Goal: one of 8 gold vacancies with a defect formation energy of 0.519 eV, within 0.050 eV. Candidates are calculated singly with PBEsol in GPAW 26.7.0.

I list below the known maximum shift of a host atom of the candidates, as obtained in earlier calculations.

| candidate | crystal structure | defect | max. shift of a host atom (Å) |
|---|---|---|---|
| Li4Au2SiSn | R3m | Au vacancy (11-fold site), cell of 31 atoms | 0.223 |
| YAuSn | half-Heusler | Au vacancy, cell of 23 atoms | 0.241 |
| CdAu | R-3m | Au vacancy, cell of 31 atoms | 0.066 |
| Ga2Au | antifluorite | Au vacancy, cell of 23 atoms | 0.193 |
| In2Au | antifluorite | Au vacancy, cell of 23 atoms | 0.137 |
| MnAuSn | half-Heusler | Au vacancy, cell of 23 atoms | 0.259 |
| Ba2AuPtAs2 | P-6m2 | Au vacancy, cell of 23 atoms | 0.051 |
| Ga2InAu2 | P6_3/mmc | Au vacancy, cell of 29 atoms | 0.276 |

Earlier results for gold vacancies show that those with a larger maximum shift of a host atom mostly have a higher defect formation energy. I use this to choose the next candidate. The search begins with the Au vacancy in Ga2InAu2. Its defect formation energy is 1.459 eV. That is too high, so I take a crystal with a smaller maximum shift of a host atom next: the Au vacancy in In2Au, whose maximum shift of a host atom is 0.137 Å. It gives 0.532 eV. That matches the target of 0.519 eV within the tolerance, and I stop after two runs.